It was to be found which of 13 sheets that contain germanium reaches an ionisation energy of 5.4 eV, within 0.1 eV. For this, the candidates were calculated one at a time with HSE06, using VASP 6.6.1. Structural relaxation had been carried out beforehand with rev-vdW-DF2.

The table below gives the band gap for each candidate, as obtained in earlier calculations.

```
candidate          form  band gap (eV)
GeSnS3         2 layers            2.3
GeC            2 layers            1.8
La2GeI2        2 layers            0.7
GeTe       single layer            0.5
Ge4Te2SeS      2 layers            1.0
GeSe           4 layers            1.3
GeBi2Te4       2 layers            1.0
Sc2Ge2S5   single layer            1.5
Ge4SeS3    single layer            1.8
Ge3SnSe4       2 layers            1.3
Ge2TeSe    single layer            0.9
Sc2Ge2Se5      2 layers            1.3
TiGeO3     single layer            2.9
```

In the search, use was made of earlier results for sheets that contain germanium, which show that a higher ionisation energy is mostly found together with a larger band gap.

For GeSnS3, the first candidate, the ionisation energy came out as 6.0 eV. To bring the result down, GeC was taken next, as its band gap of 1.8 eV is smaller. It gave 5.3 eV. The tolerance is met, so this is the crystal that was being looked for.